The question here is at which pressure the density of GeSe (rock salt) comes within 0.020 g/cm³ of 5.769 g/cm³. I answered it with r2SCAN calculations in the unnamed code. The answer has to come from runs at 0, 1, 2 and 4 GPa, as I cannot run at any other setting.

At 0 GPa, the first run gives 5.675 g/cm³.

The current value is too low. From physics, pressure raises the density. The next setting is therefore 1 GPa, and there the value is 5.764 g/cm³.

I accepted this value, since it lies within the tolerance, and made no further runs.